At what biaxial strain in the (11-20) plane does the band gap of Al4C3 (R-3m) come to 1.689 eV, within 0.020 eV? To answer this, we ran calculations with mBJ in VASP at a sequence of settings. All calculations start from structures that had previously been relaxed with PBEsol. The calculations could only be carried out at 0, +1.5, +3 and +4.5 %, so the answer has to be read from these settings.

A first run at 0 % yielded 2.007 eV. After the first run, made at an extreme of the range, came out too high, the direction of the search was fixed, and the following run at +1.5 % produced 1.869 eV. A straight line through the last two runs reaches the target at about +3.5 %. The nearest available setting is +3 %, and the run there gave 1.696 eV. This lies within the tolerance, so the search ended here after three runs.